# Target minimum direct gap of InHF2 (P4/mmm): scan in biaxial strain in the (001) plane

At which biaxial strain in the (001) plane does InHF2 (P4/mmm) reach a minimum direct gap of 2.043 eV, within 0.030 eV? This is determined by calculations with PBE in CP2K. The permitted settings are -1.5, 0, +1.5 and +3 %. No other values can be requested.

Starting value: 1.887 eV at 0 %. The value is below the target, and the direction of change is not yet known. A second run at +3 % gives 1.550 eV.

A linear estimate based on the last two runs gives -1.4 %. The closest available setting is -1.5 %. It yields 2.052 eV. That lies within the tolerance, so no further runs are made.

The following table lists every run described above, in order of execution.

```
strain (%),minimum direct gap (eV)
0,1.887
3,1.550
-1.5,2.052
```